PET-OMAD-S calculations in UPET, one candidate at a time, are used to find which of 11 crystals of space group R3 reaches an elastic constant C11 of 428.38 GPa within 10.00 GPa. Earlier calculations give the mean nearest-neighbour distance of each candidate:

| candidate | mean nearest-neighbour distance (Å) |
|---|---|
| Ga6SbAs4P | 2.43 |
| MgZnSi2O6 | 1.82 |
| Y2Sc3GaN6 | 2.09 |
| Sc3Al2GaN6 | 1.95 |
| Si5GeSnC5 | 1.95 |
| Ru4Si3Ge | 2.39 |
| HfSi5C6 | 1.90 |
| Si13Sn | 2.36 |
| CuAuSn2 | 2.64 |
| Ag6BiPS6 | 2.39 |
| Sn3TeSe3S2 | 2.66 |

For crystals of space group R3, earlier results link a larger mean nearest-neighbour distance mostly to a lower elastic constant C11. This guides the selection.

The first candidate, Y2Sc3GaN6, gives 219.76 GPa. Too low. A smaller mean nearest-neighbour distance is needed, so MgZnSi2O6 (mean nearest-neighbour distance 1.82 Å) is calculated, giving 423.30 GPa. The search stops here: this is the crystal sought.